**Selection of a crystal from crystals that contain phosphorus by its band gap**

Among 9 crystals that contain phosphorus, one with a band gap of 0.759 eV is sought. The tolerance is 0.070 eV. Calculations use sX-LDA in VASP 6.6.1 and cover one candidate per run. The calculations used structures relaxed earlier with r2SCAN. The following table gives each candidate with its mean atomic mass, known beforehand.

```json
[
  {"candidate": "RuPSe", "structure": "P2_1/c", "mean atomic mass (u)": 70.34},
  {"candidate": "LaCdPO", "structure": "R-3m", "mean atomic mass (u)": 74.57},
  {"candidate": "GaAlP2", "structure": "I-42d", "mean atomic mass (u)": 39.66},
  {"candidate": "SiSnPb2P4", "structure": "I-4", "mean atomic mass (u)": 85.64},
  {"candidate": "B3SbAsP", "structure": "Imm2", "mean atomic mass (u)": 43.35},
  {"candidate": "Ba2Sr2P2O", "structure": "I4/mmm", "mean atomic mass (u)": 75.41},
  {"candidate": "GaAlP2", "structure": "R3m", "mean atomic mass (u)": 39.66},
  {"candidate": "CaZrPI", "structure": "R3m", "mean atomic mass (u)": 72.29},
  {"candidate": "BaZrPI", "structure": "R3m", "mean atomic mass (u)": 96.61}
]
```

Among crystals that contain phosphorus, a higher mean atomic mass mostly goes with a smaller band gap. Earlier results show this. The search uses it as a guide.

First, GaAlP2 (R3m) is tried. Its band gap is 1.869 eV. The last result is too high. A crystal with a higher mean atomic mass is next. This is CaZrPI, with a mean atomic mass of 72.29 u. It gives 0.000 eV. The result falls short. The search moves to a lower mean atomic mass. The candidate is B3SbAsP, at 43.35 u. The result is 0.885 eV. The value lies above the target. So the next candidate should have a higher mean atomic mass. RuPSe is chosen, at 70.34 u. Its result is 0.509 eV. After four runs, the search is closed without a result. By the guiding rule and the values obtained, the wanted crystal should have a mean atomic mass between 43.35 u and 70.34 u. No remaining candidate has a mean atomic mass in that range. The nearest value came from B3SbAsP, at 0.885 eV.